### Dependence of the band gap of AlGaIn2Sb4 (P-4m2) on the strain along [001] under uniaxial stress

Calculations with r2SCAN, performed in GPAW 26.7.0, are used to find the strain along [001] under uniaxial stress at which AlGaIn2Sb4 (P-4m2) has a band gap of 0.36 eV, allowing a deviation of 0.01 eV. Calculations are available only at the settings 0, +1, +2 and +3 %.

The search begins at 0 %, where the result is 0.50 eV. First run: extreme setting, value too high. Only the settings on one side remain, so +1 % comes next. Result: 0.46 eV.

A linear estimate from the last two results places the target near +3.5 %. The closest setting that can be used is +3 %, and it yields 0.36 eV. That result is within the tolerance, and the search is complete after three runs.

The following table summarizes every run in the order in which it was performed.

| strain (%) | band gap (eV) |
|---|---|
| 0 | 0.50 |
| 1 | 0.46 |
| 3 | 0.36 |